## Search among crystals that contain bismuth for a target minimum direct gap

The question for this part of the work was which of 11 crystals that contain bismuth reaches a minimum direct gap of 1.20 eV, within 0.09 eV. We answered it with r2SCAN+D3(BJ)-ATM calculations in the unnamed plane-wave code, one candidate after another.

The mean nearest-neighbour distance of each candidate is known from earlier calculations and is listed in the table below.

```
candidate           mean nearest-neighbour distance (Å)
KBa4Bi3O (I4/mcm)                                2.9073
BaNaTiBiO6 (F-43m)                               2.1495
LaAl2BiO6 (P4/mmm)                               2.0342
BiSbS3 (P2_1/m)                                  2.5989
LaAl2BiO6 (R32)                                  2.0080
Bi4S3O3 (C2)                                     2.3094
LaBiO4 (C2/c)                                    2.1182
Ca4Bi2O (I4/mmm)                                 2.6951
Ba2TaBiO6 (R-3)                                  2.1726
Bi2Sb2Te3Se3 (Cm)                                2.9161
Bi2O3 (Fdd2)                                     2.1546
```

The selection was guided by the trend seen earlier for crystals that contain bismuth, in which a larger mean nearest-neighbour distance mostly comes with a smaller minimum direct gap.

The search opened with LaBiO4, which gave 1.52 eV.

This is too high, so we turned next to a crystal with a larger mean nearest-neighbour distance, namely Bi2O3, whose mean nearest-neighbour distance is 2.1546 Å. It gave 2.74 eV.

Contrary to the trend we had relied on, Bi2O3 moved the result away from the target, which tells us that more than the mean nearest-neighbour distance is at work. We went on with the search. Since the value lay above the target, the next candidate was Ca4Bi2O, which has a larger mean nearest-neighbour distance of 2.6951 Å, and its calculation returned 1.46 eV.

A linear estimate from the latest two points places the target at a mean nearest-neighbour distance of about 2.8049 Å, and KBa4Bi3O, whose mean nearest-neighbour distance of 2.9073 Å is closest among those left, gave 1.15 eV.

This is the crystal that was sought, so the search ended here after four runs.